SCAN calculations in VASP locate the share of Zn replaced by Cd that gives MgZn3O4 (Amm2) an effective hole mass of 0.528 mₑ, within 0.010 mₑ. The available runs cover 0, 33.3, 66.7 and 100 % and no settings in between.

Starting at 33.3 %, the result is 0.641 mₑ.

Too high. Since one point does not fix the direction, a second run at 0 % follows and yields 0.720 mₑ.

From the last two runs, a linear estimate gives about 81 %. The closest setting is 66.7 %, and it gives 0.523 mₑ.

That result meets the tolerance, and the search ends after three runs.